Goal: find the strain along [001] under uniaxial stress that brings the transverse strain of SiGeSn (Pmm2) to -0.29 %, give or take 0.04 %. Method: r2SCAN, code: VASP 6.6.1. Runs are possible only at -1.5, -0.75, +0.75 and +1.5 %.

We start at -0.75 % and get 0.22 %. Our last value was too high, and since a crystal that is stretched in one direction usually shrinks across it, we know where to look next. The run at +1.5 % gives -0.41 %. Drawing a straight line through the last two points puts the target near +1.07 %. So we go to +0.75 %, which gives -0.21 %. The search ends without a match. The target of -0.29 % lies between the results for +0.75 % and +1.5 %, which are neighbouring settings, but neither result is within the tolerance. The closer one is +0.75 %, with -0.21 %. A straight line between the two results reaches the target at about +1.05 %.